Pressure needed to reach a target lattice parameter c in ZnSnO3 (R32)

We look for the pressure at which the lattice parameter c of ZnSnO3 (R32) equals 13.9497 Å, allowing a tolerance of 0.0100 Å. The answer comes from calculations with PBEsol in the unnamed code. The data set covers the settings 0, 2.5, 5 and 7.5 GPa and no others.

Run one is made at 2.5 GPa. It gives 14.1194 Å. Because pressure usually shortens the lattice parameters, a result that is too high tells us which side to search on. The next run uses 7.5 GPa and gives 13.9549 Å. This is close enough to 13.9497 Å to stop, after two runs in total.